### The density of TiVSi2 (Cmmm) as a function of pressure

Using GPAW 26.7.0 with PBE, we search for the pressure giving TiVSi2 (Cmmm) a density of 4.975 g/cm³, within 0.020 g/cm³. We can run at 0, 4, 8 and 12 GPa only.

We start at 0 GPa and obtain 4.637 g/cm³.
The value so far is too low. Since pressure raises the density, the next run uses 4 GPa, which gives 4.761 g/cm³.
Next, a linear estimate: about 10.9 GPa. The nearest available setting is 12 GPa, and it gives 4.981 g/cm³.
That is close enough to the target of 4.975 g/cm³, and the search stops here.

All runs, in the sequence in which they were carried out, are collected here.

```
pressure (GPa)  density (g/cm³)
0                         4.637
4                         4.761
12                        4.981
```